The study seeks the biaxial strain in the (10-10) plane at which Zn2Al2O5 (P6_3/mmc) has a density of 4.89 g/cm³, within 0.01 g/cm³. We run rigid-ion Morse in LAMMPS to find it. Runs are available at -3, -2, -1 and 0 % and at no other setting.

A first calculation at 0 % gives 4.86 g/cm³. It is known that stretching a crystal usually lowers its density. As the present result is too low, the search continues with -2 % and finds 4.92 g/cm³. From the last two runs, a linear estimate puts the target at about -1.0 %. The run at -1 %, the nearest available setting, returns 4.89 g/cm³. The result lies within the tolerance, which ends the search after three runs.